## Selecting from crystals of space group P-3m1 by volume per atom

We search 10 crystals of space group P-3m1 for a volume per atom of 22.80 Å³. The tolerance is 0.70 Å³. Candidates are calculated one after the other with LDA in CP2K.

For each candidate, the known mean atomic mass is given below.

| candidate | mean atomic mass (u) |
|---|---|
| ScAlCu2O4 | 33 |
| ZrTiSe2S2 | 60 |
| InB2As3 | 60 |
| ScAl2GaO6 | 26 |
| NiCuSb2 | 91 |
| MnZnTe2 | 94 |
| GeBi4Te7 | 150 |
| BiSe | 144 |
| AlSb2P3 | 61 |
| TiS2 | 37 |

In earlier results for crystals of space group P-3m1, a larger volume per atom mostly comes with a higher mean atomic mass. Candidates are chosen with this in mind.

We start with ScAlCu2O4. It gives 10.94 Å³. Since this is too low, a crystal with a higher mean atomic mass is taken next: MnZnTe2, with a mean atomic mass of 94 u, which gives 22.52 Å³. The tolerance is met. The search is complete after two runs.